Goal: find the thickness of a film with (11-20) faces that gives GaAlAs2 (R3m) a surface energy of 0.766 J/m², to within 0.002 J/m². Method: PBEsol in VASP. Runs are possible only at 4, 8, 12 and 16 Å.

First run: 8 Å. Result: 0.748 J/m².
That is below the target. A single run cannot tell the direction, so we also try 16 Å. It gives 0.767 J/m².
That is close enough to 0.766 J/m². We stop here.